# The density of ZnS (zinc blende) as a function of share of S replaced by Se

At which share of S replaced by Se does the density of ZnS (zinc blende) reach 4.55 g/cm³, within 0.06 g/cm³? I answer this question with calculations using PBEsol in VASP. The available data are limited to the settings 0, 25, 50, 75 and 100 %.

At 50 %, the starting point, the result is 4.83 g/cm³. As the value is too high and its dependence on the setting is not yet known, I made a second run at 75 %. It gives 5.10 g/cm³.

Drawing a straight line through the two most recent points, I expect the target at about 24 %. The nearest setting I can use is 25 %, giving 4.53 g/cm³. That is close enough to 4.55 g/cm³, and the search is complete.

For reference, I collect every run from this section in the following table, in the order in which they were carried out.

| share replaced (%) | density (g/cm³) |
|---|---|
| 50 | 4.83 |
| 75 | 5.10 |
| 25 | 4.53 |